Calculations with PET-OMAD-S in UPET 0.3.1 are used to determine the strain along [001] under uniaxial stress at which the volume per atom of ZrNbPb2O6 (P4/mmm) comes to 13.777 Å³, within a tolerance of 0.010 Å³. In answering it, we can draw only on calculations at 0, +1, +2 and +3 %, the settings at which runs are possible.

Starting at 0 %, we obtain 13.704 Å³.
The result up to this point is too low. It is known that stretching a crystal usually gives it more volume, so the setting has to be shifted accordingly, and with +1 % the calculation gives 13.776 Å³.
This meets the target of 13.777 Å³ within the tolerance, and so the search is finished.